Problem: find the strain along [111] under uniaxial stress for which the calculated volume per atom of Zr3Sn (Fm-3m) lies within 0.020 Å³ of 21.645 Å³. Method: PBEsol, in the unnamed code. Only the following settings are available for runs: 0, +1.5, +3 and +4.5 %.

A first calculation at 0 % yields 21.355 Å³. Because stretching a crystal usually gives it more volume, a result that is too low points toward +1.5 %. Running at +1.5 %, we obtain 21.493 Å³. From a straight line through the last two points we estimate +3.2 %. The closest setting available is +3 %, giving 21.637 Å³. This meets the target: at +3 % the value is 21.637 Å³, after three runs.